### Finding the pressure that gives Ag (fcc) a chosen shortest interatomic distance

The task is to find the pressure that brings the shortest interatomic distance of Ag (fcc) to 2.910 Å, within 0.004 Å. Each run is an r2SCAN calculation in the unnamed code. Runs are available only at -2, -1, 0, 0.9, 2.1, 4.5, 9, 15, 22.5 and 30 GPa.

At 9 GPa, the first run yields 2.834 Å. So far the value is too low. We know that pressure usually brings the atoms closer together. The search therefore moves to 0.9 GPa. The result is 2.895 Å. Draw a straight line through the last two results. It meets the target near −1.09 GPa. We run the nearest setting, −1 GPa, and get 2.912 Å. The result is close enough to 2.910 Å. The search is complete after three runs.